The question here is which of 8 crystals of space group P2_1 has a net spin moment per atom of 1.347 μB, within 0.030 μB. We calculate the net spin moment per atom one candidate at a time, with r2SCAN in the unnamed plane-wave code. Before these calculations, the crystal structures had been relaxed with PBE.

From earlier calculations, the density of states near the Fermi level of every candidate is already known:

| candidate | DOS within 0.2 eV of the Fermi level (states/eV per atom) |
|---|---|
| Mn2AlSb | 0.6 |
| Mn2AlAs | 0.5 |
| MnCrAlSb | 0.6 |
| MnFeGe2 | 0.5 |
| CrAlCuSb | 0.5 |
| CrCoSi2 | 0.5 |
| Mn2SiGe | 0.3 |
| InCo2Sb | 0.4 |

For crystals of space group P2_1, earlier calculations suggest that density of states near the Fermi level and net spin moment per atom tend to rise together. The choice of the next candidate follows this trend.

To begin, we calculate Mn2AlAs and obtain 1.190 μB.

We need to go up, so we try Mn2AlSb, whose density of states near the Fermi level of 0.6 states/eV per atom is higher. The calculation gives 1.327 μB.

Since the value is within the tolerance, this is the crystal the search was meant to find.